W2MoSi3Ge3 (Cm): density against strain along [001] under uniaxial stress

The goal is a density of 9.63 g/cm³ for W2MoSi3Ge3 (Cm), within 0.01 g/cm³. The setting varied is the strain along [001] under uniaxial stress. Calculations use PBE in CP2K 2026.2. Runs are possible only at the following settings: -1.5, -0.75, 0, +0.75 and +1.5 %.

The search starts at 0 %. The result is 9.69 g/cm³. The value so far is too high. Since stretching a crystal usually lowers its density, the next setting is taken from the side this points to. That setting is +1.5 %. It gives 9.58 g/cm³. The linear estimate through the two latest points is +0.82 %. Rounded to an available setting, this is +0.75 %. The calculation there gives 9.63 g/cm³. The result is close enough to the target. The search finishes after three runs.